**Finding the pressure at which YZrS2 (R-3m) reached a chosen volume per atom**

The aim of this part was to find the pressure at which the volume per atom of YZrS2 (R-3m) reached 18.1 Å³, within 0.1 Å³. To answer this, calculations were run with PBE in VASP. We were able to run the calculations at 0, 3, 6, 9 and 12 GPa and at no other settings.

The search began at 0 GPa, with a result of 19.4 Å³. At this point the value was too high. From physics, pressure lowers the volume per atom. Following this, 3 GPa was run next and gave 18.9 Å³.

A straight line through the last two runs reached the target at about 7.8 GPa. The nearest available setting was 9 GPa, which gave 18.1 Å³. As this was close enough to 18.1 Å³, the search was finished.

For reference, the runs from this section were collected in the following table in the order they were made.

| pressure (GPa) | volume per atom (Å³) |
|---|---|
| 0 | 19.4 |
| 3 | 18.9 |
| 9 | 18.1 |